We search 14 crystals of space group P3m1 for one whose basal-plane lattice thermal conductivity at 300 K equals 17 W/(m K) within 2 W/(m K). Each candidate in turn gets a calculation with PET-OMat-S in UPET 0.3.1. The table below lists the Debye temperature of every candidate, taken from earlier calculations.

| candidate | elastic Debye temperature (K) |
|---|---|
| Ga2InSbAs2 | 240 |
| ZnCd5Te4Se2 | 172 |
| Al4AsP3 | 486 |
| Cd2SeS | 198 |
| MgZnSe2 | 249 |
| ScAlN2 | 620 |
| Al3Ga2InP6 | 428 |
| AlGaBAs3 | 385 |
| AlGa2Sb2P | 293 |
| AlGa2SbAs2 | 299 |
| Zn5HgSe2S4 | 276 |
| MgCd3Te2Se2 | 175 |
| MgZn3Se4 | 260 |
| Ga2InN3 | 512 |

Earlier results for crystals of space group P3m1 show that those with a higher Debye temperature mostly have a higher basal-plane lattice thermal conductivity at 300 K, and this guides the choice of the next candidate.

We begin with Al4AsP3 and obtain 53 W/(m K). Too high, so we pick a crystal with a lower Debye temperature, namely MgZn3Se4 at 260 K. It yields 11 W/(m K). A linear estimate from the last two results points to a Debye temperature near 292 K. The closest remaining candidate is AlGa2Sb2P (293 K), which yields 17 W/(m K). With this result, the search has found the crystal it needs.